The question is which biaxial strain in the (100) plane gives HfPtS4 (P2/m) a density of 6.491 g/cm³, allowing 0.010 g/cm³. It is settled by rVV10 calculations in Quantum ESPRESSO. Of all possible settings, only -1.5, 0, +1.5 and +3 % are covered by calculations.

A first calculation at 0 % returns 6.598 g/cm³.

It is known that stretching a crystal usually lowers its density. With the current value too high, the next run uses +3 % and yields 6.407 g/cm³.

The last two runs, joined by a straight line, point to roughly +1.7 %. +1.5 % is the closest setting available and yields 6.497 g/cm³.

The search is complete after three runs, since the result lies within the tolerance.

In the table that follows, each run is given in the order it was carried out.

| strain (%) | density (g/cm³) |
|---|---|
| 0 | 6.598 |
| 3 | 6.407 |
| 1.5 | 6.497 |